## Target mean nearest-neighbour distance of CdI2 (single layer): scan over biaxial strain in its plane

The task was to find the biaxial strain in its plane at which the mean nearest-neighbour distance of CdI2 (single layer) reached 2.9809 Å, within 0.0010 Å. This was answered with calculations using PBEsol in GPAW. Runs were limited to 0, +1, +2 and +3 %, and the answer was sought among these settings only.

We started at +3 %, which gave 3.0006 Å. The next setting followed from physics: stretching a crystal usually moves its atoms apart. As the value was too high, we ran +1 %, which gave 2.9813 Å. The value fell within the tolerance around the target of 2.9809 Å, which ended the search.